This search asks which of 10 crystals of four elements reaches a minimum direct gap of 0.76 eV, within 0.10 eV. We use PBEsol in the unnamed plane-wave code and calculate one candidate at a time.

For each candidate, the formation energy is known from previous calculations. These values are collected here.

| candidate | formation energy (eV/atom) |
|---|---|
| Y2ScAlO6 (R3) | -3.380 |
| Mg2Cd2TeSe3 (R3m) | -0.790 |
| NaLaZr2O6 (Amm2) | -3.214 |
| NaLaTi2O6 (P4/mmm) | -3.130 |
| Sr2HfPbO6 (Fm-3m) | -2.529 |
| Sr2LaNbO6 (Pmm2) | -2.953 |
| TiSnPb2O6 (Amm2) | -1.910 |
| Sc3GaInN5 (R3m) | -1.198 |
| TiZn2PbO6 (R3) | -1.746 |
| YSc2AlN4 (Cm) | -1.691 |

To choose among the candidates, we relied on a trend seen in earlier results for crystals of four elements: a higher formation energy mostly goes with a smaller minimum direct gap.

We start with Sc3GaInN5. Its minimum direct gap is 1.69 eV. We need to bring the value down, so the next crystal should have a higher formation energy. We pick Mg2Cd2TeSe3 (-0.790 eV/atom) and get 0.78 eV. This is the crystal we were looking for, so the search ends here after two runs.